I want to find the biaxial strain in the (0001) plane at which the volume per atom of TaB2 (P6/mmm) reaches 9.15 Å³, within 0.01 Å³, using PBE calculations in GPAW. My runs have to be done at one of -0.75, 0, +0.75 and +1.5 %.

The first run, at +1.5 %, gives 9.37 Å³.
Result is too high. From physics, stretching a crystal usually gives it more volume. Next I ran 0 %, and it gave 9.22 Å³.
The linear estimate from the last two runs is about −0.70 %. I used −0.75 %, the closest setting, and got 9.14 Å³.
That matches 9.15 Å³ within tolerance. Done.